Target: formation energy of −1.3643 eV/atom, within 0.1000 eV/atom, among 16 crystals of space group C2/m. Method MACE-MPA-0, program MACE 0.3.16, one candidate per run.

The mean nearest-neighbour distance of each candidate, taken from earlier calculations, is listed below.

```
candidate,mean nearest-neighbour distance (Å)
Sc3InN4,2.24
TlBiSeO,2.67
TaNb3O8,2.02
Fe4NiPtB6,1.96
Sn2SeS,2.96
LaTaSn2O6,2.10
KNbO3,2.13
Ga4SnO8,1.91
Co3Ni8Pt,2.49
Co4Ru,2.48
ScInO3,2.08
Sr6Si2SO,2.73
HfTi2SiO8,1.88
TaNbP2,2.47
Pb3TeSe2,3.13
Zr7C3N4,2.31
```

Previous results show that, for crystals of space group C2/m, the mean nearest-neighbour distances and formation energies mostly rise together: a larger mean nearest-neighbour distance goes with a higher formation energy. The choice was made accordingly.

The search begins with TaNb3O8, which gives −2.6461 eV/atom. Too low. Next is Co4Ru, whose mean nearest-neighbour distance is larger (2.48 Å). Result: 0.1234 eV/atom. A straight line through the last two results puts the target at a mean nearest-neighbour distance of about 2.23 Å. Of those left, Sc3InN4 comes nearest (2.24 Å) and gives −1.4010 eV/atom. The crystal sought is therefore this one. No further candidates were examined.